Here the task is to find, among 13 films with (100) faces, a crystal with a work function of 4.720 eV, within 0.040 eV. The work function is calculated in GPAW with PBE, candidate by candidate. From earlier calculations, the mean nearest-neighbour distances of the candidates are as follows.

```
candidate,crystal structure,film,mean nearest-neighbour distance (Å)
BaAl4(100),I4/mmm,13.7 Å,2.858
NbWSi4(100),C2/m,4.0 Å,2.534
MoAs(100),Pnma,12.1 Å,2.551
Al2CoNi(100),P2_1,13.8 Å,2.402
LaRhSi3(100),I4mm,4.3 Å,2.558
FeCoB2(100),Pmn2_1,6.0 Å,1.933
Al4CuRu(100),I422,12.0 Å,2.517
Pd2PbAs2(100),P4/nmm,4.4 Å,2.580
TaVSe4(100),Cmmm,8.7 Å,2.453
PdIrGe(100),P4/nmm,5.8 Å,2.483
HfAl3(100),I4/mmm,6.0 Å,2.840
VWSi4(100),C2/m,7.9 Å,2.516
Na2Au3(100),Immm,7.1 Å,2.839
```

For films with (100) faces, previous results indicate that the work function is mostly smaller where the mean nearest-neighbour distance is larger. The search uses this to select candidates.

First, LaRhSi3(100) is calculated. Its work function comes out as 4.075 eV.

The result is too low. The next candidate therefore has a smaller mean nearest-neighbour distance: TaVSe4(100), at 2.453 Å, which gives 5.218 eV.

By a linear estimate, a mean nearest-neighbour distance of about 2.499 Å should meet the target. Among the remaining crystals, PdIrGe(100) lies nearest with 2.483 Å. Its result is 4.860 eV.

Too high a result calls for a larger mean nearest-neighbour distance. The choice falls on MoAs(100), whose mean nearest-neighbour distance is 2.551 Å, and it gives 4.720 eV.

The value matches 4.720 eV within the tolerance, so this is the crystal sought.